The question was at which pressure the density of SrHfCu2Sb4 (P4mm) would reach 7.762 g/cm³, within 0.030 g/cm³. Calculations with PBE in GPAW were used to answer it. Only the settings 0, 2, 4 and 6 GPa were open to calculation.

A first run was made at 4 GPa. It gave 8.238 g/cm³. Because pressure raises the density, and the value up to this point was too high, 0 GPa was taken as the next setting. It yielded 7.758 g/cm³. This result met the target of 7.762 g/cm³ within the tolerance, which ended the search after two runs. Interpolating between the runs, exactly 7.762 g/cm³ would have been reached at about 0.03 GPa.